For Zr3HfO8 (Amm2), the lattice parameter b should reach 6.66 Å, within 0.10 Å. The share of Zr replaced by Ti needed is found with PBEsol in the unnamed code. The choice is limited to 0, 33.3, 66.7 and 100 %, since runs are possible only there.

Starting at 100 %, the value is 6.23 Å.

Too low at the end of the range: the first run leaves only one side to search. Running 66.7 % next gives 6.95 Å. No setting meets the target of 6.66 Å. It lies between the results for 66.7 % and 100 %, and the closer of these is 66.7 % with 6.95 Å. Linear interpolation places the target near 80 %.